Which of 9 crystals of space group I-4 has an effective hole mass of 0.275 mₑ, within 0.060 mₑ? The effective hole mass is calculated for one candidate at a time with SCAN in VASP 6.6.1. The crystal structures had been relaxed with r2SCAN before these calculations. The table lists the band gap of each candidate, taken from earlier calculations.

| candidate | band gap (eV) |
|---|---|
| ZnGa2S4 | 2.87 |
| Al2HgS4 | 2.40 |
| LuHf2TaO8 | 4.23 |
| YHf2TaO8 | 4.30 |
| MgCdGe2P4 | 1.68 |
| ScHf2TaO8 | 4.16 |
| Ga2HgS4 | 1.95 |
| MgCdSn2P4 | 1.19 |
| In2HgS4 | 1.46 |

For crystals of space group I-4, the band gap and the effective hole mass mostly rise together. Earlier results show this. The choice of the next candidate follows it.

The search starts with LuHf2TaO8. The result is 1.938 mₑ. This is too high. A crystal with a smaller band gap is next: In2HgS4, with 1.46 eV. It gives 0.415 mₑ. A straight line through the last two results puts the target at a band gap of about 1.21 eV. Of the candidates left, MgCdSn2P4 comes nearest, with 1.19 eV. It gives 0.247 mₑ. This crystal is the match. The search took three runs.